On the formation energy of crystals that contain indium and the search for a target value

To identify which of 8 crystals that contain indium has a formation energy of -0.15 eV/atom within 0.02 eV/atom, we compute the formation energy of individual candidates sequentially with PBEsol in GPAW 26.7.0.

The following table gives the known mean atomic mass for all candidates.

\begin{tabular}{lr}
\hline
candidate & mean atomic mass (u) \\
\hline
Ga5InSb5As (Pmm2) & 95.6 \\
MnInNiPd (F-43m) & 83.7 \\
In4B4Sb5As3 (Pmm2) & 83.5 \\
AlGaInAs3 (Fdd2) & 72.7 \\
GaIn3Te4 (I-42m) & 115.6 \\
CuInS2 (I-42d) & 60.6 \\
Ga2In2SbAs3 (Amm2) & 89.5 \\
ZnGaInSe4 (I-4) & 80.8 \\
\hline
\end{tabular}

Earlier results for crystals that contain indium show that those with a higher mean atomic mass mostly also have a higher formation energy. This tendency guides the choice of candidates.

1. The first candidate is Ga2In2SbAs3, with a calculated formation energy of -0.18 eV/atom.
2. This result is too low, so a crystal with a higher mean atomic mass is chosen next: Ga5InSb5As, with a mean atomic mass of 95.6 u. It gives -0.14 eV/atom.

This crystal is therefore the one sought, and the search ends after two runs.